It is to be determined which of 10 crystals of space group P3m1 reaches an effective hole mass of 1.764 mₑ, with a tolerance of 0.060 mₑ. The calculations are run one candidate at a time in CP2K, with PBE. For reference, band gap is listed below for all candidates, taken from calculations made earlier.

```
candidate    band gap (eV)
ScGaInN3               1.4
CaTiSO2                1.3
AlGa4InP6              0.9
Zn5PbSe3S3             0.7
Na2AuBr2Cl             1.2
Al2InSbP2              0.4
ScAl2N3                2.9
Zn3Cd3Se2S4            0.7
ZnCdSe2                0.6
GaInBN3                0.7
```

For crystals of space group P3m1, earlier results indicate that the effective hole mass is mostly larger when the band gap is larger. This trend was applied when selecting candidates.

The search is started with ScGaInN3. Its effective hole mass is found to be 0.675 mₑ. The result is below the target. ScAl2N3, whose band gap is larger (2.9 eV), is calculated next, and 1.820 mₑ is obtained. This crystal matches the target of 1.764 mₑ within the tolerance and is taken as the result of the search.